## Biaxial strain in the (0001) plane as a control on the minimum direct gap of GaIn3Te2S2 (P3m1)

This search targets a minimum direct gap of 0.230 eV, within 0.003 eV, for GaIn3Te2S2 (P3m1). The variable is the biaxial strain in the (0001) plane, and optB88-vdW calculations in SIESTA 5.4.2 supply each value. Runs are available at -0.75, 0, +0.75 and +1.5 % and at no other settings.

A first run at 0 % returns 0.257 eV. We need a second point to find the direction, as the result is too high. At +0.75 %, the calculation yields 0.232 eV. The value now falls within the tolerance, which ends the search after two runs.